Which of 14 crystals that contain mercury has a band gap of 2.9 eV, within 0.1 eV? The band gap is calculated for one candidate at a time, with HSE06 in the unnamed code. The geometries come from an earlier relaxation with PBEsol. For all candidates, the mean atomic mass is known in advance. The values are as follows.

```json
[
  {"candidate": "Mg4Hg2Te3Se3", "structure": "P3m1", "mean atomic mass (u)": 93.2},
  {"candidate": "Cd3Hg3Te4Se2", "structure": "P3m1", "mean atomic mass (u)": 133.9},
  {"candidate": "TlHgTe", "structure": "Pnma", "mean atomic mass (u)": 177.5},
  {"candidate": "CdHgTeSe", "structure": "R3m", "mean atomic mass (u)": 129.9},
  {"candidate": "HgPbAsBr", "structure": "R3m", "mean atomic mass (u)": 140.7},
  {"candidate": "Hg5Te2Se2S", "structure": "R3m", "mean atomic mass (u)": 144.8},
  {"candidate": "BaMg2Hg3O6", "structure": "C2/m", "mean atomic mass (u)": 73.6},
  {"candidate": "BaHgO2", "structure": "R-3m", "mean atomic mass (u)": 92.5},
  {"candidate": "HgCdSe2", "structure": "P3m1", "mean atomic mass (u)": 117.7},
  {"candidate": "ZnCd3HgTe5", "structure": "Cm", "mean atomic mass (u)": 124.1},
  {"candidate": "Zn2CdHgTe2Se2", "structure": "Pm", "mean atomic mass (u)": 107.1},
  {"candidate": "Cu2HgSnSe4", "structure": "I-42m", "mean atomic mass (u)": 95.3},
  {"candidate": "Zn2Hg2TeSe2S", "structure": "R3m", "mean atomic mass (u)": 106.2},
  {"candidate": "Mg2CdHg3O6", "structure": "C2/m", "mean atomic mass (u)": 71.6}
]
```

In crystals that contain mercury, the mean atomic mass and the band gap mostly move in opposite directions, as earlier results show. Those with a higher mean atomic mass thus tend to have a smaller band gap. This guided the search.

HgCdSe2 is calculated first. Its band gap comes out as 0.6 eV. The result is too low. The next crystal, Mg2CdHg3O6, has a lower mean atomic mass of 71.6 u. It yields 2.9 eV. The crystal meets the condition. The search took two runs.